The goal is a transverse speed of sound of 3.72 km/s, with a tolerance of 0.08 km/s, among 16 crystals of four elements. We work through them one by one with SevenNet-0 calculations in SevenNet 0.13.0.

From earlier calculations, we already know the volume per atom of each candidate:

```
candidate           volume per atom (Å³)
BaZrTi2O7 (Imma)                  12.719
BaCo2AsP (I4mm)                   19.074
Y2TaP3O (Immm)                    20.255
Be3CdTe2S2 (Cmm2)                 21.177
Li2HgSiTe4 (I-42m)                30.953
YTaSi2O8 (I-4)                    10.212
MgZnGe2O6 (Cm)                    11.436
Sr2NbRuO6 (P4/mmm)                13.234
HfTiNb2Si8 (Cm)                   15.327
Mg3CdCu4O8 (Amm2)                 11.673
Sc3Zn2AlO8 (R-3m)                 11.618
Ti2MnCdO6 (R3)                    11.734
ZrHfTi2N4 (P4mm)                  10.896
ZrTi2RuO8 (Immm)                  11.441
Sc6AlInN8 (C2/m)                  11.312
SrHf2PbO6 (Fm-3m)                 14.277
```

So for crystals of four elements, the earlier results suggest a rule: when the volume per atom is larger, the transverse speed of sound is mostly lower. We use that to pick candidates.

So we try BaZrTi2O7 first, and the transverse speed of sound is 3.63 km/s. Since that's too low, we look for a smaller volume per atom. For Ti2MnCdO6 the volume per atom is 11.734 Å³, and the result is 3.00 km/s. The rule of thumb doesn't hold for Ti2MnCdO6: the result got further from the target, so other things matter besides the volume per atom. Since that's too low, we look for a smaller volume per atom. For YTaSi2O8 the volume per atom is 10.212 Å³, and the result is 3.68 km/s. That is within the tolerance, so this crystal is the one we were looking for, found after three runs.